This report follows a search among 11 crystals that contain carbon. The target is an elastic constant C13 of 85 GPa within 5 GPa, and we calculate each candidate with PET-OMAD-S in UPET 0.3.1. For each candidate, the formation energy is already known from earlier calculations:

| candidate | structure | formation energy (eV/atom) |
|---|---|---|
| Ti3VC2N2 | R3m | -1.3257 |
| Ta2C | CdI2 type | -0.6494 |
| YB2C2 | P4/mbm | -0.5019 |
| SiSn3C6 | R3m | 1.3585 |
| SrZrB4C4 | P4/m | -0.2852 |
| ZrMoCN | P4/mmm | -0.8561 |
| Ta6CN2 | P312 | -0.9586 |
| Si3Pb2C5 | R3m | 0.6754 |
| LiAlC | P6_3/mmc | 0.0843 |
| TaC | P6_3/mmc | -0.4679 |
| Ti4CN3 | P4/mmm | -1.7350 |

Earlier results for crystals that contain carbon show that those with a higher formation energy mostly have a lower elastic constant C13, and this guides the choice.

First we calculate LiAlC and obtain 25 GPa. To bring the value up, we take ZrMoCN, a crystal with a lower formation energy of -0.8561 eV/atom. The result is 96 GPa. The linear estimate through the last two points is a formation energy of -0.7104 eV/atom. The nearest candidate still open is Ta2C, with -0.6494 eV/atom. The result is 149 GPa. Against the rule of thumb, Ta2C takes us further from the target. The formation energy is clearly not all that counts, and we go on. We are above the target and move to a higher formation energy: SrZrB4C4, at -0.2852 eV/atom, yields 51 GPa. A linear estimate from the last two results suggests a formation energy of roughly -0.4116 eV/atom. The closest remaining candidate is TaC, with -0.4679 eV/atom, whose calculation yielded 86 GPa. This crystal meets the criterion, and the search closes.